# Tuning Si2Sn (C2/m) to a wanted lattice parameter b by varying the share of Si replaced by Ge

At what share of Si replaced by Ge does Si2Sn (C2/m) reach a lattice parameter b of 4.1727 Å, to within 0.0060 Å? Calculations with PET-OMAD-S in UPET can settle this. You can't pick an arbitrary value here. Runs are possible only at 0, 25, 50, 75 and 100 %.

Starting at 0 %, the run gives 4.0900 Å.

Too low on the first try, and that try was already at one end of the range. So the remaining candidates all lie on one side, and the next run uses 50 %, giving 4.1455 Å.

The linear estimate through the last two runs is about 75 %. Running the nearest setting, 75 %, gives 4.1726 Å.

That meets the target within the tolerance, and the search ends here.